Matching a wanted band gap across crystals of space group P-43m

The task is to find, among 12 crystals of space group P-43m, a crystal whose band gap is 3.170 eV within 0.100 eV. Each candidate is calculated in turn with HSEsol, using VASP. Before these calculations, all structures were relaxed with a different method, PBE. Known values of the mean atomic mass for the candidates are listed here.

```
candidate,mean atomic mass (u)
Zn4Se3S,66.3
Mg4TiN4,22.3
Na3Li4AgS4,27.7
Mg4HfN4,36.9
GaIn3Sb4,112.7
ZnCd3O4,58.3
SrLi3AlTe4,71.8
CaMg7Ge4,41.7
Ga3AlAs4,67.0
NaCaIn3P4,59.0
Si7Ge,33.7
In4SbAs3,100.7
```

The choice of candidate rests on a trend from earlier results for crystals of space group P-43m. Those with a higher mean atomic mass mostly show a smaller band gap. The first candidate is Zn4Se3S, with a band gap of 2.295 eV. Below the target: the next choice is CaMg7Ge4, with a lower mean atomic mass of 41.7 u, giving 0.761 eV. For CaMg7Ge4, the result lies further from the target than before. This shows that the mean atomic mass does not determine everything. Since the value is too low, we move to a lower mean atomic mass. The candidate is Mg4TiN4 (22.3 u), which gives 3.376 eV. Joining the last two results by a straight line gives a mean atomic mass of about 23.8 u. Among those left, Na3Li4AgS4, at 27.7 u, is nearest. Its result is 3.211 eV. Its value matches the target of 3.170 eV within the tolerance, so this is the crystal we were looking for.